We looked for the biaxial strain in the (11-20) plane that brings the mean nearest-neighbour distance of In2AsP (R3m) to 2.5762 Å (tolerance 0.0020 Å), calculating with GFN1-xTB in tblite 0.8.0. Only -2.4, -1.2, 0, +1.2 and +2.4 % can be used as settings for the runs.

The run at +2.4 % comes out at 2.6111 Å.
At this stage the value is too high. Given that stretching a crystal usually moves its atoms apart, the next setting is 0 %, at 2.5899 Å.
Drawing a straight line through the last two results suggests about -1.6 %. The nearest setting we can use is -1.2 %, giving 2.5754 Å.
That is within the tolerance of the target, so the search stops here.